This section seeks the pressure that brings the lattice parameter c of SiGeSnS6 (Cc) to 5.821 Å within 0.010 Å, using a series of PBE calculations in GPAW. The set of settings at which calculations were possible is limited to 0, 1, 2 and 3 GPa.

The starting point is 0 GPa, for which the calculation returns 6.025 Å. Given that the present result is too high, and given that pressure usually shortens the lattice parameters, the appropriate next setting is 1 GPa. It gives 5.920 Å. A straight line through the preceding two runs meets the target at approximately 1.9 GPa. Since 2 GPa is the nearest setting available, the calculation is made there, giving 5.848 Å. Although the previous step brought the value closer to the target, it did not go far enough. The next run is made further on, at 3 GPa, and yields 5.791 Å. The search ends without a suitable setting. Although 5.821 Å lies between the results for 2 GPa and 3 GPa, which are adjacent among the available settings, both fall outside the tolerance. Of these, 2 GPa comes closest, giving 5.848 Å, and a straight line between the two results would reach the target near 2.5 GPa.

The runs described above are collected in the following table, in the order in which they were carried out.

| pressure (GPa) | c (Å) |
|---|---|
| 0 | 6.025 |
| 1 | 5.920 |
| 2 | 5.848 |
| 3 | 5.791 |